Here the strain along [001] under uniaxial stress is varied until the maximum atomic spin moment of FeMo2 (Fmmm) lies within 0.005 μB of 2.228 μB. Every run uses vdW-DF-C09 and the program SIESTA 5.4.2. It should be borne in mind that the atomic positions and cell shapes come from a prior relaxation with PBE. The calculations can be carried out only at the following settings: 0, +1, +2 and +3 %.

We begin at +3 % and obtain 2.290 μB. The opening run, at an extreme setting, gave too high a value. That leaves settings on a single side. Next is +1 %, with a result of 2.229 μB. That result is close enough to the target of 2.228 μB, and the search ends after two runs.